I want the pressure at which ZrHf3O8 (R-3m) has a lattice parameter a of 3.5007 Å, to within 0.0030 Å. The runs are PBEsol calculations in VASP 6.6.1. My calculations are restricted to 0, 5, 10 and 15 GPa, so the answer has to come from those runs.

First run at 0 GPa: 3.5581 Å. The value so far is too high. Since pressure usually shortens the lattice parameters, I moved to 5 GPa, which gives 3.5368 Å. Taking the last two points as a straight line puts the target at roughly 13.5 GPa, so I go to 15 GPa, the nearest setting. It gives 3.4988 Å. Close enough to 3.5007 Å. I stop the search after three runs.